Search over share of Ca replaced by Sr for a wanted lattice parameter a of CaF2 (fluorite)

The question was which share of Ca replaced by Sr gave CaF2 (fluorite) a lattice parameter a of 5.675 Å, within 0.020 Å. It was answered with calculations using PET-OMAD-S in UPET 0.3.1. Calculations could be carried out only at 0, 25, 50, 75 and 100 %.

At 100 %, the first run gave 5.757 Å.

A value that was too high came from the first run, which had used the setting at the end of the range. The search therefore continued with 75 % on the only side left, and this run gave 5.675 Å. The tolerance was met at this point, and the search ended.